A Fermi velocity of 2.340 ×10⁵ m/s, within 0.010 ×10⁵ m/s, is targeted for TiVCo2 (Pmm2) by varying the biaxial strain in the (001) plane. All runs were made in GPAW with PBE. It should be kept in mind that calculations are possible at -1.2, 0, +1.2 and +2.4 % and at no other settings.

Starting at 0 %, the result is 2.315 ×10⁵ m/s. As the result is too low and the direction is not yet clear from one point, -1.2 % was tried as well. This gives 2.366 ×10⁵ m/s. The closest result is 2.315 ×10⁵ m/s, obtained with 0 %, and it is still outside the tolerance. The target of 2.340 ×10⁵ m/s lies between the results for -1.2 % and 0 %, which are neighbouring settings, so no further setting can be tried. Linear interpolation gives about -0.6 % as the point where the target would be reached.